Which pressure gives TiPbS3 (cubic perovskite) a mean nearest-neighbour distance of 2.54 Å, within 0.01 Å? We find out by calculation with revPBE in SIESTA. Runs are available only at 0, 1.5, 3 and 6 GPa.

At 1.5 GPa, the first run yields 2.59 Å.

So far the value is too high. We know that pressure usually brings the atoms closer together. The search therefore moves to 6 GPa. The result is 2.55 Å. The result is close enough to 2.54 Å. The search is complete after two runs.